At which biaxial strain in the (0001) plane does the density of Li5Sb (R32) come to 2.310 g/cm³, within 0.005 g/cm³? I tried to answer this with PBE calculations in SIESTA 5.4.2. The settings available to me were limited to -0.8, 0, +0.8 and +1.6 %.

My first run, at 0 %, gives 2.342 g/cm³.

So far the value was too high. It is well established that stretching a crystal usually lowers its density, so the next setting to try was +1.6 %, and it gave 2.278 g/cm³.

The linear estimate from the last two runs is about +0.80 %. The nearest setting I can use is +0.8 %, which gives 2.309 g/cm³.

This falls within the tolerance, and I stopped there.